Finding the share of Cd replaced by Zn that gives Ga2Cd3GeO8 (Cm) a chosen lattice parameter c

We want to find the share of Cd replaced by Zn at which Ga2Cd3GeO8 (Cm) has a lattice parameter c of 5.73 Å, give or take 0.03 Å. The runs use SevenNet-0 in SevenNet. We can run the calculation at 0, 33.3, 66.7 and 100 %, and at no other setting.

A first run at 100 % yields 5.65 Å. Because the first run already sat at the end of the range and came out too low, every remaining setting lies on one side of it. We therefore continued with 66.7 % and obtained 5.80 Å. Settings 66.7 % and 100 % bracket the target of 5.73 Å, but neither result lies within the tolerance, and there is no available setting between them. The best we can report is 66.7 %, which gave 5.80 Å. Linear interpolation between the two places the target at about 82 %.